At what biaxial strain in the (001) plane does the minimum direct gap of MgSeO4 (Cmcm) reach 2.807 eV, to within 0.010 eV? This question is addressed here by calculations with PBE in VASP. The set of settings at which calculations were possible is limited to -1.5, 0, +1.5 and +3 %.

Calculated at 0 %, the value is 2.994 eV.

This value is too high. Since a single run does not indicate in which direction to proceed, a second calculation is made at +3 %, which yields 2.813 eV.

This meets the target: at +3 %, the value is 2.813 eV.